Crystals that contain copper: search for a given density

Goal: find among 15 crystals that contain copper a crystal whose density is 6.5 g/cm³, within 0.2 g/cm³. Each candidate was calculated separately with PBEsol in VASP 6.6.1. Each candidate's mean atomic mass was available before the search:

```json
[
  {"candidate": "Zr2Cu (I4/mmm)", "mean atomic mass (u)": 82.00},
  {"candidate": "GaCu2BiO4 (P-3m1)", "mean atomic mass (u)": 58.72},
  {"candidate": "Zr6ZnCu (Pm-3)", "mean atomic mass (u)": 84.53},
  {"candidate": "Cu3Sn (Pmmn)", "mean atomic mass (u)": 77.34},
  {"candidate": "Cu3IrN (Pm-3m)", "mean atomic mass (u)": 79.37},
  {"candidate": "Co2NiCu (P2/m)", "mean atomic mass (u)": 60.03},
  {"candidate": "Mn2Al4CoCu (Pmmm)", "mean atomic mass (u)": 42.54},
  {"candidate": "In2Cu2Au (P3m1)", "mean atomic mass (u)": 110.74},
  {"candidate": "CaZnCu4 (Cmmm)", "mean atomic mass (u)": 59.94},
  {"candidate": "Al3CoCu (P3m1)", "mean atomic mass (u)": 40.69},
  {"candidate": "ScTlCu2O4 (P-3m1)", "mean atomic mass (u)": 55.05},
  {"candidate": "InCuAgRh (Pmmm)", "mean atomic mass (u)": 97.29},
  {"candidate": "Cu6Hg3As4S12 (R3)", "mean atomic mass (u)": 66.70},
  {"candidate": "CuAgSi4P6 (Cm)", "mean atomic mass (u)": 39.13},
  {"candidate": "CaCuO2 (Cmcm)", "mean atomic mass (u)": 33.91}
]
```

The choice followed earlier results for crystals that contain copper, in which a higher mean atomic mass was mostly accompanied by a higher density.

The first candidate was In2Cu2Au, and its density came out as 10.5 g/cm³. Since the result was too high, we chose Cu3Sn, with a lower mean atomic mass (77.34 u). Its result was 9.3 g/cm³. This was too high, so a crystal with a lower mean atomic mass came next: ScTlCu2O4, whose mean atomic mass is 55.05 u. It gave 6.6 g/cm³. So this was the crystal in question, found after three runs.